The task is to find, among 9 crystals of space group F-43m, a crystal whose Debye temperature is 306 K to within 10 K. Each candidate is calculated separately using UPET with PET-OMat-S. For each candidate, the mean nearest-neighbour distance from earlier calculations is listed below.

| candidate | mean nearest-neighbour distance (Å) |
|---|---|
| Zr5SnN8 | 2.1440 |
| ScAlCdCu | 2.8344 |
| KNbCdWO6 | 2.1812 |
| ErYZnCd | 3.1661 |
| MgZrTlAg | 3.0187 |
| TaReW2 | 2.7660 |
| K2InTl | 3.5648 |
| InMo4Se8 | 2.5152 |
| TaMnAlCo | 2.5705 |

For crystals of space group F-43m, the Debye temperature is mostly lower where the mean nearest-neighbour distance is larger, according to earlier results. This guided my choice. The first calculation, for ErYZnCd, gives 221 K. The value is below the target. I therefore chose ScAlCdCu, with its smaller mean nearest-neighbour distance of 2.8344 Å, and got 307 K. I therefore ended the search here, since this is the crystal I set out to find.